Which strain along [001] under uniaxial stress brings the mean nearest-neighbour distance of Al2Ga3AsP4 (Cm) to 2.370 Å, within 0.001 Å? Calculations with PET-MAD-S 1.6+D3(BJ), carried out in UPET, settle this. The available runs are limited to 0, +1, +2 and +3 %.

We begin at 0 %. The result is 2.361 Å. The current value is too low. Since stretching a crystal usually moves its atoms apart, the setting should move accordingly. The next run uses +2 %. Its value is 2.367 Å.

A linear estimate from the last two runs puts the target near +3.0 %. We run at +3 %, the closest available setting, and obtain 2.370 Å. The result falls within the tolerance around the target. The search is complete after three runs.